Searching crystals of three elements for a given volume per atom

Let's find a crystal among 12 crystals of three elements whose volume per atom is 11.091 Å³, within 0.500 Å³. We run GPAW with PBEsol on one candidate at a time. Here is the mean atomic mass of each candidate, known before the search starts.

\begin{tabular}{lrr}
\hline
candidate & structure & mean atomic mass (u) \\
\hline
LaNbO4 & C2/c & 49 \\
Si5GeSn2 & P-42m & 56 \\
Cu2AuBr3 & P3m1 & 94 \\
GeSn6C5 & R3 & 70 \\
Al4CuPt & I422 & 61 \\
Nb3AlC2 & P6\_3/mmc & 55 \\
YAlPt & P-62m & 104 \\
ZrSiO4 & I-4m2 & 31 \\
TiTaAl2 & I4/mmm & 71 \\
TiCo6Mo & P4/mmm & 62 \\
TiMoTe4 & P4/mmm & 109 \\
HfVSi & P4/nmm & 86 \\
\hline
\end{tabular}

Earlier results for crystals of three elements show that those with a higher mean atomic mass mostly have a larger volume per atom, and we use this to guide the choice. We begin with TiTaAl2. The calculation gives 16.012 Å³. Too high. LaNbO4, whose mean atomic mass is 49 u, is lower in mean atomic mass and gives 13.562 Å³. The result exceeds the target, so a lower mean atomic mass is needed. ZrSiO4 has 31 u and gives 11.383 Å³. That matches the target of 11.091 Å³, and we can stop after three runs.